## Identifying, among crystals of space group R3m, a crystal with the required formation energy

Among 9 crystals of space group R3m, we seek one whose formation energy is -0.92 eV/atom within 0.03 eV/atom, calculating candidates one by one with PET-MAD-S 1.6+D3(BJ) in UPET 0.3.1.

For each candidate, the mean atomic mass is available beforehand, as shown below.

```
candidate	mean atomic mass (u)
MoAsBr	84
Hg5Se2S3	126
LiGaTeS	59
ScAl2InN4	34
ScSbTeSe2	90
TiSi4C5	22
Sb2Te2Se	116
GaInTeSe	98
CdZnS2	60
```

Which candidate to try is decided with reference to crystals of space group R3m, for which earlier work shows that a higher mean atomic mass is mostly accompanied by a higher formation energy.

For Sb2Te2Se, the first crystal calculated, the formation energy is -0.18 eV/atom. The next candidate, LiGaTeS, has a lower mean atomic mass, namely 59 u, since the last result was too high. Its value is -0.97 eV/atom. Joining the last two results by a straight line suggests a mean atomic mass near 63 u. Among those left, CdZnS2 (60 u) is the nearest and gives -0.92 eV/atom. This is the crystal that was sought, and the search ends after three runs.